The pressure at which ZnO (zinc blende) reaches a target band gap

The band gap of ZnO (zinc blende) is calculated at several values of pressure with HSE06@PBE in GPAW, until it reaches 2.59 eV to within 0.01 eV. All structures used here had previously been relaxed with PBEsol. The settings open to calculation are limited to 0, 3, 6, 9 and 12 GPa.

At 0 GPa, the first calculation gives 2.45 eV. With the first result too low at an end of the range, only one side of the settings was left to try. Setting 6 GPa came next and yielded 2.55 eV.

A straight line through the last two runs reaches the target at about 8.4 GPa. The nearest available setting is 9 GPa, which gives 2.59 eV. As this is within the tolerance around the target, the search ends.